Bulk modulus of Mo (bcc) as a function of pressure

We search for the pressure that brings the bulk modulus of Mo (bcc) to 259.13 GPa within 1.00 GPa, using PET-OMAD-S in UPET 0.3.1. The available runs cover 0, 2.5, 5 and 7.5 GPa and no settings in between.

Starting at 2.5 GPa, the result is 268.39 GPa. That is too high, and one run does not show which way to go, so the second run uses 5 GPa. It gives 278.32 GPa. From the last two runs, a linear estimate gives about 0.2 GPa. The closest setting is 0 GPa, and it gives 258.54 GPa. That meets the target of 259.13 GPa within the tolerance, and the search stops.